For InI3 (P2_1/c), the biaxial strain in the (001) plane is varied until the minimum direct gap comes within 0.006 eV of 3.056 eV. All runs use HSE06@PBE in GPAW. Before these calculations, each structure had been relaxed with r2SCAN+D3(BJ). Calculations can be run at -3, -1.5, 0, +1.5 and +3 % and at no other settings.

The search starts at +3 %. The result there is 3.080 eV.
The first run sat at the edge of the available settings. It came out too high. Settings on only one side are left to try. The run with +1.5 % gives 3.057 eV.
The result meets the target within the tolerance. No further runs are needed.